## Searching among point defects in crystals that contain selenium for a wanted change in volume per atom

We want to find, among 11 point defects in crystals that contain selenium, a crystal with a change in volume per atom of 0.546 %, allowing 0.100 % either way. The change in volume per atom is calculated for one candidate after another with r2SCAN+D3(BJ)-ATM in the unnamed plane-wave code.

The table below lists the distance to the site's neighbours of each candidate, taken from earlier calculations.

| candidate | crystal structure | defect | mean distance to neighbours (Å) |
|---|---|---|---|
| TiNbW2Se4S4 | P-6m2 | 25% Sb | 2.8865 |
| MoSe2 | R3m | P-doped, −0.75% biaxial strain in the (0001) plane, cell of 36 atoms | 2.3964 |
| Cd3SeS2 | Cm | As-doped, cell of 36 atoms | 2.5849 |
| ZnCdSe2 | P3m1 | As-doped, cell of 36 atoms | 2.4492 |
| Cu2ZnSnSe4 | I-4 | W-doped, cell of 40 atoms | 2.4352 |
| MgAlInSe4 | I-4 | Ge-doped, cell of 56 atoms | 2.5302 |
| Zn3Ga2Se6 | R3 | B-doped, cell of 33 atoms | 2.1255 |
| SnSeS | P-3m1 | Bi-doped, −0.8% biaxial strain in the (0001) plane, cell of 24 atoms | 3.0128 |
| CdAg2SnSe2S2 | Fmm2 | 25% Zn | 2.4168 |
| W2SeS3 | P3m1 | P-doped, cell of 24 atoms | 2.4188 |
| Bi2Se3 | R-3m | S-doped, cell of 35 atoms | 3.0238 |

Among point defects in crystals that contain selenium, earlier results show that the change in volume per atom is mostly larger when the distance to the site's neighbours is larger. This guides our choice of candidate.

We start with W-doped Cu2ZnSnSe4. The calculation gives -0.965 %.

We are below the target, so we go to TiNbW2Se4S4 with 25% Sb, whose distance to the site's neighbours of 2.8865 Å is larger. This gives 1.341 %.

The result is above the target. Following the rule of thumb, we move to a smaller distance to the site's neighbours and choose As-doped Cd3SeS2 (2.5849 Å), which gives -0.187 %.

The search is now finished, and it has not found the crystal we were after. From the rule behind the search and the values computed so far, the distance to the site's neighbours should fall between 2.5849 Å and 2.8865 Å. Checking the remaining candidates shows that none of them is in this range. The nearest result came from As-doped Cd3SeS2, at -0.187 %.